Among 14 crystals that contain sodium, we looked for a minimum direct gap of 1.793 eV, within 0.200 eV. The minimum direct gap was computed with PBEsol in Quantum ESPRESSO 7.5 for one candidate at a time. The candidates and their formation energy, taken from earlier calculations, are given below.

\begin{tabular}{lr}
\hline
candidate & formation energy (eV/atom) \\
\hline
Na2WSnO6 (R-3) & -1.995 \\
Na2GeO2 (C2/c) & -1.301 \\
Na2NbPO6 (R32) & -1.965 \\
NaHfTiBiO6 (F-43m) & -2.490 \\
CsNa2CuSe2 (P4mm) & -0.506 \\
NaLiMg2F6 (Amm2) & -3.216 \\
Na2ScInF6 (Fm-3m) & -2.815 \\
Ba2NaIO6 (Fm-3m) & -1.932 \\
NaInSi2O6 (C2/c) & -2.475 \\
NaHO (R3m) & -1.313 \\
Na2SrSiS4 (I-42m) & -1.306 \\
NaZn2TlF6 (Pmm2) & -2.263 \\
NaAlSi2O6 (C2/c) & -2.837 \\
NaCuO (I4/mmm) & -0.981 \\
\hline
\end{tabular}

For crystals that contain sodium, earlier results show that the minimum direct gap is mostly smaller where the formation energy is higher. The search made use of this.

The first calculation, for NaAlSi2O6, gives 5.259 eV. The value is too high. The next candidate, Na2GeO2, has a higher formation energy of −1.301 eV/atom and gives 1.821 eV. The result is within the tolerance, so the search ends with this crystal after two runs.